At which biaxial strain in the (001) plane does the strain normal to the plane of TaNbP2 (Imm2) reach 1.0 %, within 0.2 %? We answer this with PET-MAD-S 1.6 calculations in UPET 0.3.1. The calculations can be run at -2, -1, +1 and +2 % and at no other settings.

Starting at +2 %, the result is -1.8 %. A crystal that is stretched in a plane usually gets thinner across it. With the value so far too low, the search continues at +1 %, which yields -0.9 %. The last two runs, joined by a straight line, point to about -1.1 %. The closest setting we can use is -1 %, giving 0.9 %. This is within the tolerance, so the search ends.